Among 14 crystals of space group P3m1, we seek an elastic constant C33 of 379.00 GPa, allowing a deviation of 20.00 GPa. Calculations with MACE-MPA-0 in MACE 0.3.16 proceed one candidate at a time. The following table gives, for every candidate, the volume per atom known from earlier calculations.

\begin{tabular}{lr}
\hline
candidate & volume per atom (Å³) \\
\hline
AlGaIn2Sb4 & 32.8 \\
Si20Sn3C & 21.1 \\
Zn2Cd2TeS3 & 25.3 \\
Al3CoAg2 & 15.2 \\
AgAuPd2Ge2 & 17.0 \\
Al3Pt4Ir & 14.9 \\
Mg2HgSeS2 & 25.8 \\
HfTaNbC3 & 11.6 \\
InNi2AgSb & 17.5 \\
Al5NiCuPt2 & 16.6 \\
CaZnTeSe & 33.2 \\
Nb4VAlN6 & 10.2 \\
Ti2TaCN2 & 10.5 \\
TiNbWC3 & 10.6 \\
\hline
\end{tabular}

The choice of the next candidate follows a trend seen in earlier results for crystals of space group P3m1: a larger volume per atom mostly comes with a lower elastic constant C33. We begin with AgAuPd2Ge2, which gives 72.14 GPa. Too low a value calls for a smaller volume per atom. With 10.2 Å³, Nb4VAlN6 fits, and its calculation yields 361.79 GPa. This is the crystal the search looks for, and the search ends after two runs.